I want to know at what pressure the volume per atom of TiSi2 (Fddd) comes to 13.829 Å³, within 0.040 Å³, and I determine this from PBE calculations run in VASP. For this check, calculations are possible at 0, 2.5, 5 and 7.5 GPa only, and I cannot add intermediate settings.

A first calculation at 0 GPa yields 14.166 Å³. Status: the value is too high. From physics, pressure lowers the volume per atom. I therefore ran 5 GPa next, which returned 13.704 Å³. A linear estimate from the last two points puts the target near 3.6 GPa. I ran the closest setting, 2.5 GPa, and got 13.925 Å³. Conclusion: no available setting gives 13.829 Å³ within tolerance. The results for 2.5 GPa and 5 GPa, which sit next to each other, fall on either side of it. 2.5 GPa comes closest with 13.925 Å³. Interpolating linearly between the two, I expect the target at about 3.6 GPa.